Calculations with PBEsol in VASP 6.6.1 are used to identify which of 12 films that contain copper has a work function of 4.476 eV, within 0.050 eV. The candidates are treated one at a time.

For each candidate, the mean nearest-neighbour distance has been obtained in earlier calculations. These values are as follows.

| candidate | crystal structure | film | mean nearest-neighbour distance (Å) |
|---|---|---|---|
| CoCu2(001) | I4/mmm | 5.5 Å | 2.4518 |
| Mg2TiAl3Cu2(001) | – | 14 Å, Ti at the surface | 2.5453 |
| CuAgAuSn(11-20) | P3m1 | 4.2 Å | 2.5646 |
| Al2CoCu3(11-20) | R-3m | 3.9 Å | 2.4029 |
| Ni2CuAg(110) | – | 8 Å, Cu at the surface | 2.4505 |
| Cu5Pt(001) | P2/m | 18.7 Å | 2.5160 |
| Cu2Ag3(0001) | – | 12 Å, Cu at the surface | 2.6823 |
| Zn3Cu3Si2(100) | – | 7 Å, Zn at the surface | 2.4903 |
| NiCu(11-20) | WC type | 3.7 Å | 2.3634 |
| Ti2Cu(001) | I4/mmm | 21.2 Å | 2.6606 |
| ZnCuO2(110) | Pmma | 5.9 Å | 1.8664 |
| Li10Cd5Cu2Ag3(100) | – | 11 Å, Cu at the surface | 2.6783 |

For films that contain copper, earlier results indicate that the work function is mostly smaller where the mean nearest-neighbour distance is larger. The choice of the next candidate follows this.

1. The first candidate is Ti2Cu(001), whose work function comes out as 4.057 eV.
2. This is too low, so a crystal with a smaller mean nearest-neighbour distance is taken next: Cu5Pt(001), whose mean nearest-neighbour distance is 2.5160 Å. It gives 4.975 eV.
3. A straight line through the last two results puts the target at a mean nearest-neighbour distance of about 2.5946 Å. Of those left, CuAgAuSn(11-20) comes nearest (2.5646 Å), and it gives 4.435 eV.

This identifies the crystal sought, after three runs.